# The biaxial strain in the (001) plane at which Ge2SeS (Pm) reaches the density I was after

My question here is simple: what biaxial strain in the (001) plane brings the density of Ge2SeS (Pm) to 4.74 g/cm³, give or take 0.01 g/cm³? To find out, I ran r2SCAN+rVV10 calculations in VASP. I could only run the calculations at 0, +1, +2 and +3 %, so the answer has to come from those settings.

I began with +3 %, which gives 4.55 g/cm³.
So far the value was too low. It is well established that stretching a crystal usually lowers its density, so the next setting to try was +1 %, and it gave 4.67 g/cm³.
Fitting a straight line to the last two runs points to about -0.2 %. The nearest setting, 0 %, gives 4.75 g/cm³.
This falls within the tolerance, and I stopped there.